It was to be determined at which share of Ti replaced by Sn the lattice parameter a of TiO2 (I4_1/amd) comes to 3.92 Å within 0.01 Å. Calculations were performed with the unnamed code at the PBEsol level. For this search, computations are limited to the settings 0, 25, 50, 75 and 100 %.

The starting point was 25 %, for which 3.80 Å was found.

With the value below the target and only one run available, a second point was required. At 75 %, 3.93 Å was obtained. This lies within the tolerance, and the search is ended.